The question for GaAs (zinc blende) is at which biaxial strain in the (111) plane its minimum direct gap reaches 0.66 eV, within 0.04 eV. We answer it with G0W0@PBE calculations in VASP. Structural relaxation was done separately and earlier, with PBEsol. The settings available for runs are -3, -1.5, 0 and +1.5 %, and only those.

The first run, at 0 %, gives 1.22 eV.

Too high so far. One run is not enough to know which way to go, so a second one at +1.5 % follows, giving 0.63 eV.

Close enough to the target of 0.66 eV, so we are done after two runs.

Exactly 0.66 eV would fall at about +1.42 %, going by interpolation between the runs.